# Search for a target ionisation energy among films that contain zirconium

The question was which of 14 films that contain zirconium had an ionisation energy of 5.5 eV, within 0.1 eV. I calculated the ionisation energy for one candidate at a time with PBE in Quantum ESPRESSO. Earlier calculations had given the band gap for every candidate, listed below.

| candidate | crystal structure | film | band gap (eV) |
|---|---|---|---|
| Zr2WO6(010) | – | 8 Å, W at the surface | 1.5 |
| Zr3Sn2O10(100) | – | 9 Å, Sn at the surface | 0.6 |
| MgZrO3(11-20) | R3c | 10.7 Å | 3.7 |
| ZrHfO4(110) | I4_1/a | 5.4 Å | 2.9 |
| Zr2Sn3O10(110) | – | 7 Å, Zr at the surface | 1.9 |
| ZrTi3O8(010) | Cmmm | 10.0 Å | 1.5 |
| Zr2HfTiO8(010) | Cmmm | 6.8 Å | 3.4 |
| ZrGeO4(001) | I4_1/a | 8.0 Å | 3.7 |
| BaZrS3(100) | Pnma | 10.8 Å | 1.0 |
| Zr2SiSnO8(100) | I-4m2 | 10.2 Å | 2.5 |
| ZrSiC2(010) | Pmc2_1 | 6.2 Å | 0.3 |
| Sr2ZrHfO6(001) | P2_1/c | 5.9 Å | 3.1 |
| CaZrSb2(11-20) | R-3m | 4.2 Å | 0.9 |
| ZrGeTe4(110) | Cmc2_1 | 7.7 Å | 0.4 |

Earlier results for films that contain zirconium showed that those with a larger band gap mostly had a higher ionisation energy, so I used that to guide the choice.

The first candidate was ZrGeTe4(110), and its ionisation energy came out as 4.7 eV.

The result was below the target, so the next candidate needed a larger band gap. I chose Zr2WO6(010) (1.5 eV), which gave 5.5 eV.

That matched the target of 5.5 eV within the tolerance, which made this crystal the answer.